The task is to find, among 11 crystals that contain copper, a crystal whose formation energy is -2.10 eV/atom to within 0.08 eV/atom. The formation energy is computed with r2SCAN in VASP 6.6.1, one crystal after another. The table below lists the mean nearest-neighbour distance for each candidate, taken from earlier calculations.

| candidate | mean nearest-neighbour distance (Å) |
|---|---|
| HfAlCoCu (Pmm2) | 2.46 |
| NbCuO3 (R3c) | 1.94 |
| GaCu2AgSe4 (I-42m) | 2.42 |
| Co2NiCuO4 (P2/m) | 1.85 |
| Cu3W4 (P6/mmm) | 2.49 |
| Sr2CuS2O (Immm) | 2.37 |
| VCu3Se4 (P-43m) | 2.37 |
| LiCu3 (I4/mmm) | 2.54 |
| GaCuS2 (Ama2) | 2.26 |
| Zn2AlCuTe4 (Aem2) | 2.59 |
| Cu2AgSn (Pm) | 2.68 |

In earlier work on crystals that contain copper, crystals with a larger mean nearest-neighbour distance mostly had a higher formation energy. We rely on this trend, within crystals that contain copper, to pick the next candidate. The first calculation, for Zn2AlCuTe4, gives -0.49 eV/atom. The value exceeds the target, so NbCuO3, with a smaller mean nearest-neighbour distance of 1.94 Å, comes next and gives -2.15 eV/atom. This crystal matches the target of -2.10 eV/atom, and the search ends after two runs.